At which biaxial strain in the (10-10) plane does the band gap of AlGaO3 (R32) reach 3.85 eV, within 0.01 eV? We answer this with a series of PBE calculations in CP2K. Runs were possible at -3.6, -2.4, -1.2 and 0 % and at no other settings, which limits the question to these points.

At 0 %, the initial run gives 3.63 eV. With the first run at a limit of the range and its value too low, the search could move in one direction only. It turned next to -2.4 %, and the result was 3.85 eV. After two runs, the setting -2.4 % gives 3.85 eV, which meets the target of 3.85 eV.